Using GFN1-xTB in tblite, we calculate the change in volume per atom of 12 point defects in crystals that contain gallium one by one until we find a change in volume per atom of 2.27 % within 0.10 %. Earlier calculations give the distance to the site's neighbours of each candidate, as listed in the table below.

```
candidate    crystal structure                                                                defect  mean distance to neighbours (Å)
AlGaInP3                C222_1                                            Cd-doped, cell of 24 atoms                             2.68
Ga2AsP                      Cm     Al-doped, +2% biaxial strain in the (010) plane, cell of 32 atoms                             2.40
Al5GaP6                   C222                                                                20% Si                             2.30
GaIn2P3                   P3m1  Ge-doped, +0.5% biaxial strain in the (0001) plane, cell of 24 atoms                             2.37
Al2Ga3As5                   Cm                                             P-doped, cell of 30 atoms                             2.41
Al2Ga4SbAs5                 Pm                                            Bi-doped, cell of 48 atoms                             2.62
AlGaIn4P6                 P3m1                                            As-doped, cell of 36 atoms                             2.51
Al2Ga3As2P3                 Cm                                             S-doped, cell of 30 atoms                             2.43
Al3Ga4As7                   Cm                                            Te-doped, cell of 28 atoms                             2.66
Al2Ga4As5N                  Pm                                            Sn-doped, cell of 24 atoms                             2.59
AlGa4As5                   I-4                                            Be-doped, cell of 40 atoms                             2.33
Ga2In2AsP3                 R3m                                            Si-doped, cell of 32 atoms                             2.30
```

In earlier work on point defects in crystals that contain gallium, crystals with a larger distance to the site's neighbours mostly had a larger change in volume per atom. We rely on this trend, within point defects in crystals that contain gallium, to pick the next candidate.

The first calculation, for Bi-doped Al2Ga4SbAs5, gives 1.49 %. As the value falls short of the target, the next candidate is chosen with a larger distance to the site's neighbours. This is Cd-doped AlGaInP3 (2.68 Å), which yields 2.29 %. That makes it the crystal we set out to find.